For Al3CuAg (P3m1), we vary the biaxial strain in the (0001) plane until the mean nearest-neighbour distance matches 2.529 Å to within 0.001 Å, calculated with PET-OMat-S in UPET. Only the settings -2.4, -1.6, -0.8 and 0 % are admissible for the calculations.

A first calculation at 0 % returns 2.523 Å.

The opening run at the edge of the range produced a value that is too low. With one side excluded, the search continues at -1.6 %, which yields 2.529 Å. The result is close enough to the target of 2.529 Å, so no further runs are needed.